This part of the data set asks which of 8 crystals with the wurtzite structure has a band gap of 3.674 eV, within 0.100 eV. The band gap is calculated for one candidate at a time with rSCAN in VASP. The crystal structures had been relaxed with PBE before these calculations were made.

The search uses the mean atomic mass of each candidate, already known and given in this table.

| candidate | mean atomic mass (u) |
|---|---|
| BeSe | 44 |
| AlP | 29 |
| AlN | 20 |
| SiC | 20 |
| InN | 64 |
| NbN | 53 |
| GaN | 42 |
| TaN | 97 |

Among crystals with the wurtzite structure, earlier results suggest that the band gap mostly falls as the mean atomic mass rises. The search uses this to choose the next candidate.

First, TaN is calculated. Its band gap is 0.000 eV. Too low, so the next choice is BeSe, whose mean atomic mass is lower (44 u). The result is 3.731 eV. It matches the target of 3.674 eV, so the search ends here.